Among 10 crystals that contain germanium, a crystal with a mean nearest-neighbour distance of 2.58 Å is sought, with a tolerance of 0.02 Å. Each candidate is calculated in turn, using PET-MAD-S 1.6 in UPET 0.3.1.

Each candidate's mean atomic mass is already available. The values are given below.

```
candidate          mean atomic mass (u)
Si3GeSnC3 (Pmm2)                  38.95
Si4Ge3Pb3 (Cm)                    95.18
Zn4Si3GeN8 (P1)                   33.15
TaGe2 (Fddd)                     108.74
BeCdGe2As4 (I-4)                  70.80
TiTaSiGe (Cm)                     82.38
TiCu4GeSe3S3 (Cm)                 58.98
GeSn3C2 (P3m1)                    75.46
Ge2PbS3 (P-3m1)                   74.77
MgGeP2 (I-42d)                    39.72
```

Within crystals that contain germanium, earlier results show a trend. Those whose mean atomic mass is higher mostly have a mean nearest-neighbour distance that is larger. This trend guides which candidate is taken next.

Si3GeSnC3 is calculated first. The result is 2.01 Å. A result that is too low calls for a higher mean atomic mass. The candidate TiTaSiGe has 82.38 u. It yields 2.57 Å. This crystal is therefore the one that was sought.